Biaxial strain in the (0001) plane needed for Si2SnC3 (P3m1) to reach a target density

The task was to find the biaxial strain in the (0001) plane at which the density of Si2SnC3 (P3m1) reached 4.73 g/cm³, within 0.01 g/cm³. This was determined with revTPSS calculations in VASP. Only the settings -3, -2, -1 and 0 % were available for runs.

Run one was done at 0 % and gave 4.65 g/cm³. The last result was too low. The next setting, -1 %, was chosen on the side indicated by the fact that stretching a crystal usually lowers its density. It gave 4.73 g/cm³. The result met the target of 4.73 g/cm³ within the tolerance, so no further runs were made.